Finding the strain along [001] under uniaxial stress that gives FeWO4 (P2/c) a target volume per atom

At which strain along [001] under uniaxial stress does the volume per atom of FeWO4 (P2/c) come to 11.32 Å³, within 0.01 Å³? To answer this, PBE calculations are run in VASP at several settings. Runs are available only at the following settings: -1.6, -0.8, 0, +0.8 and +1.6 %.

At 0 %, the first calculation gives 11.28 Å³. The next setting follows from the fact that stretching a crystal usually gives it more volume. Since the value so far is too low, the run is made at +0.8 %, and the result is 11.32 Å³. With this result inside the tolerance, the workflow stops, having used two runs in total.